We sought the share of P replaced by Sb at which the distance to the site's neighbours of Zn2PN3 (Cmc2_1) reaches 1.9619 Å, within 0.0020 Å, using PET-MAD-S 1.6 calculations in UPET 0.3.1. Only the settings 0, 8.33, 12.5 and 25 % are accessible in the present set of runs.

The first run, at 0 %, gives 1.6631 Å. 12.5 % was tried next, because the first run, made at the end of the range of settings, gave a value that was too low and left candidates on one side only. It gave 1.9607 Å. This lies within the tolerance, and the search for 1.9619 Å ended after two runs.